Question: which of 10 films with (001) faces has a band gap of 4.191 eV, within 0.200 eV? The band gap is calculated with r2SCAN in the unnamed plane-wave code, one candidate at a time. Known mean nearest-neighbour distance, taken from earlier calculations, per candidate:

| candidate | crystal structure | film | mean nearest-neighbour distance (Å) |
|---|---|---|---|
| Ga3InPt2(001) | – | 8 Å, In at the surface | 2.597 |
| LaYO3(001) | C2/m | 5.7 Å | 2.270 |
| Zr3HfO8(001) | Immm | 10.4 Å | 2.027 |
| FeCo4Ni4(001) | I4/mmm | 5.2 Å | 2.440 |
| Sr2NF(001) | – | 13 Å, F at the surface | 2.560 |
| AgIO4(001) | I4_1/a | 8.8 Å | 1.901 |
| InP(001) | rock salt | 8.2 Å | 2.707 |
| SiO2(001) | P4_12_12 | 5.3 Å | 1.562 |
| ThN(001) | rock salt | 10.2 Å | 2.399 |
| CaC2(001) | I4/mmm | 12.7 Å | 1.683 |

For films with (001) faces, earlier results indicate that the band gap is mostly smaller where the mean nearest-neighbour distance is larger. The search uses this to decide which candidate to try.

1. Ga3InPt2(001) is calculated first. It gives 0.000 eV.
2. This is too low. The next candidate is SiO2(001), whose mean nearest-neighbour distance is smaller, at 1.562 Å. It gives 4.093 eV.

That matches 4.191 eV. Search done after two runs.